The question addressed here is which biaxial strain in the (0001) plane gives ZnGeN2 (R-3m) a maximum zone-centre phonon frequency without LO shift of 659.9 cm⁻¹, to within 2.0 cm⁻¹. Runs are carried out with PBEsol in VASP. Only the settings -3.6, -2.4, -1.2 and 0 % are available for these runs.

A first calculation at -1.2 % returns 643.0 cm⁻¹. Too low so far. A second run, needed to establish the direction, is made at -2.4 % and returns 659.6 cm⁻¹. This is within tolerance of the target, so the search ends here.